I search for the pressure that brings the lattice parameter a of Sr2IrO4 (I4/mmm) to 3.8940 Å ± 0.0020 Å, calculating with r2SCAN in VASP 6.6.1. I can run calculations only at the following settings: 0, 1.5, 3 and 4.5 GPa.

Starting at 0 GPa, I get 3.9277 Å. So far the result is too high. Because pressure usually shortens the lattice parameters, the next run used 3 GPa. It gives 3.9049 Å. A linear estimate from the two latest runs gives about 4.4 GPa. The closest setting I can use is 4.5 GPa. It gives 3.8942 Å. The value is close enough to 3.8940 Å, so I end the search after three runs.

Below are the runs described above, listed from first to last.

| pressure (GPa) | a (Å) |
|---|---|
| 0 | 3.9277 |
| 3 | 3.9049 |
| 4.5 | 3.8942 |